# Identifying a crystal with the required formation energy from among crystals that contain calcium

This memo sets out a search among 9 crystals that contain calcium for a formation energy of -2.46 eV/atom within 0.08 eV/atom, calculating one candidate at a time with PBE in SIESTA. The mean atomic mass of each candidate is already known and is listed below.

| candidate | mean atomic mass (u) |
|---|---|
| Na3CaYSe4 (P-43m) | 57.1 |
| CaNi2Si2 (I4/mmm) | 42.7 |
| Ba3CaP2O (P4/mmm) | 75.7 |
| CaAl2GaAs (P3m1) | 47.7 |
| BaCaRu2O6 (P4/mmm) | 47.6 |
| Ca2Ga2O5 (Ima2) | 33.3 |
| CaZrGa2Pb2 (Amm2) | 114.2 |
| CsRb4Ca2As3 (I4/mmm) | 78.0 |
| Ca4BrClF6 (Pm) | 32.5 |

Among crystals that contain calcium, a higher mean atomic mass has generally gone with a higher formation energy in earlier results, and the search is steered accordingly.

The first calculation, for Na3CaYSe4, yields -1.33 eV/atom. Since the value is too high, the search moves to a lower mean atomic mass and takes Ca4BrClF6 (32.5 u), which yields -3.63 eV/atom. The last two results, joined by a straight line, point to a mean atomic mass of about 45.0 u. CaNi2Si2, with 42.7 u, is the closest remaining candidate and gives -0.66 eV/atom. The straight line through the two latest results meets the target at a mean atomic mass of about 36.5 u. Among the remaining crystals Ca2Ga2O5, with 33.3 u, is closest, and its result is -2.43 eV/atom. This is the crystal sought, and the search ends after four runs.